# Locating the biaxial strain in the (0001) plane at which C (P6_3/mmc) reaches a set volume per atom

Target: a volume per atom of 9.78 Å³ for C (P6_3/mmc), give or take 0.03 Å³. The setting to find is the biaxial strain in the (0001) plane. Calculations are done with vdW-DF in SIESTA 5.4.2. The available settings are 0, +1, +2 and +3 %. There are no runs at any other setting.

We start at 0 %. That gives 9.30 Å³. The value so far is too low. Since stretching a crystal usually gives it more volume, the next setting to try is +2 %, on the side that this points to. It gives 9.77 Å³. This lies within the tolerance of the target, and the search is done.